The search ran over 12 sheets that contain bromine, looking for a minimum direct gap of 3.1 eV within 0.1 eV. Candidates were calculated one after another with PBE+D3(BJ) in VASP 6.6.1.

Here is the mean nearest-neighbour distance for each candidate, as known from earlier calculations.

```json
[
  {"candidate": "ZnCdBr4", "form": "2 layers", "mean nearest-neighbour distance (Å)": 2.67},
  {"candidate": "GaCuBr4", "form": "2 layers", "mean nearest-neighbour distance (Å)": 2.54},
  {"candidate": "NbInP2Br2", "form": "single layer", "mean nearest-neighbour distance (Å)": 2.53},
  {"candidate": "CdIBr", "form": "single layer", "mean nearest-neighbour distance (Å)": 2.88},
  {"candidate": "Ti2BrN2F", "form": "single layer", "mean nearest-neighbour distance (Å)": 2.10},
  {"candidate": "ZrBrN", "form": "turned 180°, Br over Br", "mean nearest-neighbour distance (Å)": 2.39},
  {"candidate": "BaIBr", "form": "single layer", "mean nearest-neighbour distance (Å)": 3.30},
  {"candidate": "SbBr3", "form": "3 layers", "mean nearest-neighbour distance (Å)": 2.76},
  {"candidate": "LiCuBr2", "form": "single layer", "mean nearest-neighbour distance (Å)": 2.49},
  {"candidate": "InBr3", "form": "2 layers", "mean nearest-neighbour distance (Å)": 2.71},
  {"candidate": "Hf2IBrN2", "form": "turned 180°, I over Hf", "mean nearest-neighbour distance (Å)": 2.41},
  {"candidate": "ZrAsBr", "form": "parallel, As over As", "mean nearest-neighbour distance (Å)": 2.69}
]
```

For sheets that contain bromine, earlier results suggested that when the mean nearest-neighbour distance was larger, the minimum direct gap was mostly larger too. That steered the choice.

First up was ZrBrN. Its minimum direct gap was 2.0 eV. To bring the value up, the next pick had a larger mean nearest-neighbour distance. It was ZnCdBr4, whose mean nearest-neighbour distance was 2.67 Å, and the result was 3.1 eV. ZnCdBr4 met the target with 3.1 eV, after two runs.